# Adjusting the biaxial strain in the (001) plane to set the maximum atomic spin moment of FeNi (P4/mmm)

The aim here is to find the biaxial strain in the (001) plane at which FeNi (P4/mmm) has a maximum atomic spin moment of 2.804 μB, to within 0.005 μB, using r2SCAN in VASP. The geometries were taken from an earlier relaxation carried out with PBEsol. The calculations are limited to a fixed set of settings, namely -2, -1, 0, +1 and +2 %.

We start at 0 %, which gives 2.832 μB. The result lies above the target. To learn which way to go, we add a run at -2 %, which gives 2.803 μB.

The result falls within the tolerance, which completes the search in two runs. Interpolated between the runs, the exact target of 2.804 μB falls at approximately -1.93 %.